**Finding the right pressure for the lattice parameter b of Ti4AlSiC2 (Pm)**

Which pressure puts the lattice parameter b of Ti4AlSiC2 (Pm) at 3.01 Å, allowing 0.01 Å either way? Runs with PBE in SIESTA 5.4.2 provide the answer. Runs were possible at a fixed set of values, namely 0, 5, 10, 15 and 20 GPa.

We start at 0 GPa. The result is 3.04 Å.

The value stands too high at this point. Because pressure usually shortens the lattice parameters, the right move is clear. The search goes to 10 GPa. There it finds 2.98 Å.

A straight line through the last two runs reaches the target at about 5.0 GPa. The nearest available setting is 5 GPa, which gives 3.01 Å.

It lies within the tolerance of the target. No further run is needed.